This search concerns CoNi3Si8 (R-3m) and its mean nearest-neighbour distance. The target is 2.2925 Å, with a tolerance of 0.0008 Å. The setting to vary is the biaxial strain in the (0001) plane, and the runs use PET-MAD-S 1.6 in UPET 0.3.1. The available settings are limited to -0.5, 0, +0.5 and +1 %.

The first run is at +0.5 %. It gives 2.2974 Å. At this point the value is too high. The relevant fact is that stretching a crystal usually moves its atoms apart. This points to -0.5 % as the next setting. The run gives 2.2909 Å. The target falls between the runs at -0.5 % and +0.5 %. A run at 0 %, which lies in between, gives 2.2948 Å. The search ends without a match. The target 2.2925 Å falls between the results of the neighbouring settings -0.5 % and 0 %. Neither lies within the tolerance. The best of the two is -0.5 %, at 2.2909 Å. Interpolating linearly, the target would be reached near -0.29 %.